Calculations with SevenNet-0 in SevenNet 0.13.0 are used to find the biaxial strain in the (100) plane that gives NaCdSb (Pnma) a volume per atom of 28.50 Å³, with a tolerance of 0.04 Å³. Runs are available at -2.4, -1.2, 0, +1.2 and +2.4 % and at no intermediate or further settings.

The first calculation is done at 0 % and gives 28.06 Å³. The result so far is too low. Since stretching a crystal usually gives it more volume, the next run used +1.2 %, which gave 28.26 Å³. The straight line through the two most recent results crosses the target at about +2.6 %. At +2.4 %, the nearest setting available, the result is 28.48 Å³. This is within the tolerance, so the search ends after three runs.

All runs described above are summarised in the following table in chronological order.

```
strain (%)  volume per atom (Å³)
0                          28.06
1.2                        28.26
2.4                        28.48
```